In this part I wanted to find out at which strain along [111] under uniaxial stress the volume per atom of AlP (zinc blende) reaches 20.98 Å³, within 0.02 Å³. To answer this I ran calculations with PBEsol in SIESTA. Runs were possible only at -1, 0, +1 and +2 %, so I had to choose from these values.

I began with a run at 0 %, which gave 20.75 Å³. Because stretching a crystal usually gives it more volume, and my value was too low, I tried +1 % next and obtained 20.87 Å³.

A straight line through the last two runs reaches the target at about +1.9 %. The nearest setting I could use was +2 %, and it gave 20.99 Å³. Since this lies within the tolerance, I took it as the final result and stopped.